## A target electron affinity among films with (110) faces

Among 11 films with (110) faces, we search for one whose electron affinity is 3.776 eV within 0.040 eV. The candidates are calculated one by one with PBEsol, using ABINIT. The table below gives the mean nearest-neighbour distance for each candidate, taken from earlier calculations.

```
candidate      crystal structure                     film  mean nearest-neighbour distance (Å)
GaP(110)             zinc blende                    9.6 Å                               2.3377
Mg3Te2S(110)                   –   12 Å, S at the surface                               2.6757
AlP(110)             zinc blende                    7.7 Å                               2.3341
Zn5Se3S2(110)                  –   10 Å, S at the surface                               2.3428
MgTe(110)                      –  12 Å, Te at the surface                               2.8283
Zn2SeS(110)                    –    8 Å, S at the surface                               2.3152
Zn2TeSe(110)                   –   8 Å, Te at the surface                               2.4325
Zn2SeO(110)                    –    8 Å, O at the surface                               2.0862
ZnSe(110)                      –   8 Å, Se at the surface                               2.3908
Zn5Se3O2(110)                  –   10 Å, O at the surface                               2.1732
Mg3Te2Se(110)                  –  12 Å, Se at the surface                               2.7324
```

In films with (110) faces, as earlier results show, the electron affinity mostly decreases as the mean nearest-neighbour distance becomes larger. This served as our guide in the search.

For Zn5Se3S2(110), the first candidate, the calculated electron affinity is 3.993 eV. To bring the value down, we take Zn2TeSe(110), which has a larger mean nearest-neighbour distance (2.4325 Å). This gives 3.376 eV. The next candidate is chosen with a straight line through the last two results, which meets the target at a mean nearest-neighbour distance of about 2.3743 Å. This is closest to ZnSe(110) (2.3908 Å), which gives 3.782 eV. This is the crystal we were looking for, so the search ends here.